Among 8 crystals of space group P-43m, one with an effective hole mass of 0.352 mₑ, within 0.020 mₑ, is sought. Calculations use PBE+D3(BJ) in SIESTA 5.4.2, one candidate per run. Candidate band gaps from earlier calculations are tabulated below.

```
candidate	band gap (eV)
Mg3Ag2Te4	1.07
Zn3CdO4	0.48
MgZn3O4	1.44
Mg3Ag2S4	1.32
Mg3Ag2Se4	0.95
Cd4S3O	0.51
Na2Cd3Te4	1.10
CaZn3O4	1.64
```

Earlier results for crystals of space group P-43m show that a larger band gap mostly goes with a larger effective hole mass. This guides the choice among crystals of space group P-43m.

1. Candidate 1: Mg3Ag2Se4. Result: 0.252 mₑ.
2. The result is below the target, so the next candidate has a larger band gap: Na2Cd3Te4, at 1.10 eV. It gives 0.280 mₑ.
3. A straight line through the last two results places the target at a band gap of about 1.49 eV. Of the remaining candidates, MgZn3O4 is nearest, at 1.44 eV, and gives 0.627 mₑ.
4. The result is above the target, so the next candidate has a smaller band gap: Mg3Ag2S4, at 1.32 eV. It gives 0.355 mₑ.

This crystal satisfies the requirement, so no further candidates are checked. Total: four runs.